# Pb4Te2SeS (Pmm2): finding the biaxial strain in the (001) plane that gives the wanted strain normal to the plane

This page records a search for the biaxial strain in the (001) plane that brings the strain normal to the plane of Pb4Te2SeS (Pmm2) to 1.448 % (tolerance 0.100 %), using PET-MAD-S 1.6 in UPET. Runs are possible at -1.6, -0.8, +0.8 and +1.6 % and at no other settings.

First run: -0.8 %, result 0.683 %.

The result so far is too low. Since a crystal that is stretched in a plane usually gets thinner across it, I moved to -1.6 %, which gives 1.397 %. That is close enough to 1.448 %, so I ended the search here.